**Screening crystals that contain lutetium for a target band gap**

Which of 12 crystals that contain lutetium reaches a band gap of 3.67 eV within 0.10 eV? We answer this by calculating each candidate in turn with PBE in VASP.

Each candidate already has a calculated mean nearest-neighbour distance, shown in the table.

| candidate | structure | mean nearest-neighbour distance (Å) |
|---|---|---|
| LuYBiP | R3m | 2.89 |
| LuScS3 | R-3c | 2.48 |
| Lu2InNi2 | P4/mbm | 2.71 |
| LuInAg2 | Heusler | 3.00 |
| Li2LuIn | Heusler | 2.93 |
| Lu2Hf2O7 | Fd-3m | 2.12 |
| LuAgO2 | R-3m | 2.35 |
| LuTlTe2 | R-3m | 3.16 |
| LuHg | CsCl type | 3.17 |
| LuNi4Sn | F-43m | 2.62 |
| LuYTa2O8 | P2 | 1.99 |
| LuYSc2O6 | I-42m | 2.10 |

The choice follows a trend in earlier results for crystals that contain lutetium: a larger mean nearest-neighbour distance usually comes with a smaller band gap. LuTlTe2 comes first and gives 0.65 eV. Since the value lies below the target, we choose a smaller mean nearest-neighbour distance and calculate LuAgO2 (2.35 Å), which gives 0.73 eV. Too low. The next candidate, LuYTa2O8, has a smaller mean nearest-neighbour distance (1.99 Å) and yields 4.15 eV. A linear estimate from the last two results suggests a mean nearest-neighbour distance of about 2.04 Å. Among those left, LuYSc2O6 is closest with 2.10 Å. Its result is 3.06 eV. After four runs, the search ends without a match. The results so far and the search rule place the mean nearest-neighbour distance of the wanted crystal between 1.99 Å and 2.10 Å, yet none of the untried candidates falls in that range. The closest result belongs to LuYTa2O8, at 4.15 eV.